The goal is to find the pressure at which the mean nearest-neighbour distance of CoS2 (Pa-3) comes to 2.1832 Å, give or take 0.0005 Å. The tool for this is MACE-MPA-0, run in MACE 0.3.16. Runs were possible at a fixed set of values, namely 0, 1.5, 3 and 4.5 GPa.

We start at 0 GPa. The result is 2.1943 Å. A known effect guides the next step: pressure usually brings the atoms closer together. The value so far is too high. So the search moves to 1.5 GPa. That run gives 2.1906 Å. The last two runs define a straight line. It hits the target at roughly 4.5 GPa. At 4.5 GPa, the nearest setting, the value is 2.1835 Å. The value falls within the tolerance. With three runs, the search is complete.